## Adjustment of share of Hg replaced by Zn to reach a specified mean nearest-neighbour distance for Cd4Hg2Se5S (Cm)

The share of Hg replaced by Zn at which the mean nearest-neighbour distance of Cd4Hg2Se5S (Cm) reaches 2.555 Å, within 0.006 Å, is determined from PBE calculations performed with the unnamed code. The accessible settings were limited to 0, 25, 50, 75 and 100 %, and no intermediate values were considered.

The search is started at 0 %, where 2.654 Å is obtained. The value from the first run at an extreme setting was found to be too high, which left settings on one side only. 25 % was taken next and gave 2.609 Å. Linear estimation based on the last two runs gives a setting of about 55 %. The run at 50 %, the closest available, results in 2.573 Å. The change was in the correct direction yet insufficient. A run further along, at 75 %, yields 2.556 Å. With this value, the target of 2.555 Å is reached within the tolerance after four runs, and the search was stopped.